For Al2Se3 (P-3m1), we search for the strain along [1-100] under uniaxial stress that gives a volume per atom of 21.400 Å³, within 0.020 Å³. Each run uses PBE+D3(BJ) in VASP. The workflow accepts only 0, +0.8, +1.6 and +2.4 % as settings, so the answer has to come from this list.

Starting at 0 %, we obtain 21.352 Å³. So far the result is too low. We know that stretching a crystal usually gives it more volume, so the next run uses +0.8 % and gives 21.450 Å³. No setting reaches 21.400 Å³ within the tolerance. The target lies between the results for 0 % and +0.8 %, but neither comes close enough. The closest is 0 %, with 21.352 Å³. A straight line between the two results reaches 21.400 Å³ at about +0.39 %.